# Effective hole mass among crystals of four elements

Using LDA in CP2K, we calculate the effective hole mass of 10 crystals of four elements one by one until we find an effective hole mass of 0.650 mₑ within 0.080 mₑ. The crystal structures had been relaxed with PBEsol before these calculations. The table below lists the minimum direct gap for each candidate, taken from earlier calculations.

| candidate | structure | minimum direct gap (eV) |
|---|---|---|
| Na5InSe2S2 | P2_1 | 1.5 |
| Ga5SbAs2P2 | Cm | 0.3 |
| YScIn2O6 | R3 | 2.8 |
| ScAl2GaN4 | P-42m | 3.4 |
| Ti2AlNi2Sb | R3m | 0.5 |
| AlGa3In2N6 | P31m | 1.3 |
| Zn3Cd2Te4Se | R3m | 0.5 |
| Al2InB2N5 | R3m | 1.0 |
| ScAl2B2N5 | R3m | 2.7 |
| K2BrClO6 | R3m | 4.2 |

In earlier work on crystals of four elements, crystals with a larger minimum direct gap mostly had a larger effective hole mass. We rely on this trend, within crystals of four elements, to pick the next candidate. Our first candidate, ScAl2GaN4, gives 2.633 mₑ. That is too high, so the next candidate has a smaller minimum direct gap: Ga5SbAs2P2, with 0.3 eV. It gives 0.076 mₑ. Drawing a straight line through the last two results, we expect the target at a minimum direct gap of roughly 1.0 eV. We take Al2InB2N5 (1.0 eV) and obtain 0.693 mₑ. This is the crystal that meets the target of 0.650 mₑ, so the search is complete.